The question was which of 13 indium-doped crystals reaches a maximum gap near the Fermi level of 4.09 eV within 0.10 eV, and we answered it by calculating one candidate at a time with r2SCAN+D3(BJ)-ATM in the unnamed plane-wave code. The distance to the site's neighbours of every candidate is available from earlier calculations and is collected here.

<table>
<tr><th>candidate</th><th>crystal structure</th><th>defect</th><th>mean distance to neighbours (Å)</th></tr>
<tr><td>La2MgGeO6</td><td>R-3</td><td>In-doped, cell of 40 atoms</td><td>2.09</td></tr>
<tr><td>HfS2</td><td>CdI2 type</td><td>In-doped, cell of 27 atoms</td><td>2.62</td></tr>
<tr><td>ZrO2</td><td>P2_1/c</td><td>In-doped, cell of 48 atoms</td><td>2.22</td></tr>
<tr><td>Zn3Ga2Se6</td><td>R3</td><td>In-doped, cell of 33 atoms</td><td>2.69</td></tr>
<tr><td>ZrGeO4</td><td>P4/nbm</td><td>In-doped, cell of 24 atoms</td><td>2.04</td></tr>
<tr><td>MgCu2SiS4</td><td>Pmn2_1</td><td>In-doped, cell of 32 atoms</td><td>2.44</td></tr>
<tr><td>CdSnO3</td><td>R-3</td><td>In-doped, cell of 40 atoms</td><td>2.24</td></tr>
<tr><td>SrCu2SiS4</td><td>I-42m</td><td>In-doped, cell of 32 atoms</td><td>2.41</td></tr>
<tr><td>Mg2GeO4</td><td>spinel</td><td>In-doped, cell of 56 atoms</td><td>2.03</td></tr>
<tr><td>GeO2</td><td>Pbcn</td><td>In-doped, cell of 24 atoms</td><td>2.10</td></tr>
<tr><td>ZnCu2SiSe4</td><td>Pmn2_1</td><td>In-doped, cell of 32 atoms</td><td>2.74</td></tr>
<tr><td>ZnAg2SiO4</td><td>Pc</td><td>In-doped, cell of 32 atoms</td><td>2.06</td></tr>
<tr><td>Sc2Ge2O7</td><td>C2/m</td><td>In-doped, cell of 33 atoms</td><td>2.01</td></tr>
</table>

Since indium-doped crystals with a larger distance to the site's neighbours have mostly shown a smaller maximum gap near the Fermi level in earlier results, the candidates are chosen with this in mind.

The search began with In-doped Zn3Ga2Se6, with a result of 1.54 eV. The result is under the target, so the next choice was In-doped ZrO2, with its smaller distance to the site's neighbours of 2.22 Å. It gives 4.03 eV. That is close enough to the target, 4.09 eV, and the search ends with this crystal after two runs.